We look for the pressure at which MoS2 (2H-MoS2 type) has a density of 5.91 g/cm³, within 0.05 g/cm³, and run r2SCAN+rVV10 calculations in the unnamed code to find it. The workflow accepts only 0, 0.9, 1.8, 2.1, 4.2, 4.5, 9, 15, 18, 22.5, 30, 45 and 60 GPa as settings, so the answer has to come from this list.

The first run, at 0 GPa, gives 4.90 g/cm³. With the value too low, we turn to 0.9 GPa, because pressure raises the density. This run gives 5.00 g/cm³. The linear estimate from the last two runs points to about 9.09 GPa, so we run the nearest setting, 9 GPa, and get 5.52 g/cm³. A straight line through the last two runs reaches the target at about 15.08 GPa. The nearest available setting is 15 GPa, which gives 5.78 g/cm³. Fitting a straight line to the last two runs puts the target near 18.00 GPa. We take 18 GPa, the closest setting, which yields 5.90 g/cm³. This lies within the tolerance, so the search stops here after five runs.